# BiSCl (Pnma): the biaxial strain in the (001) plane required for a given minimum direct gap

The biaxial strain in the (001) plane at which the minimum direct gap of BiSCl (Pnma) reaches 1.759 eV, within 0.009 eV, was determined by calculations with PBE in GPAW 26.7.0. Structural relaxation had been carried out beforehand with PBE+D3(BJ). The settings at which runs are possible are limited to -1.5, 0, +1.5 and +3 %.

A first run was made at 0 % and gave 1.871 eV. Too high a value was obtained, and one run does not show which way to go. A second run at -1.5 % gave 1.950 eV. A straight line through the last two runs reaches the target at about +2.1 %. The nearest available setting, +1.5 %, was run next and gave 1.807 eV. By a linear estimate through the last two runs, about +2.5 % would be needed. At +3 %, the nearest setting available, 1.763 eV was obtained. The tolerance is met by this value, so the search was concluded.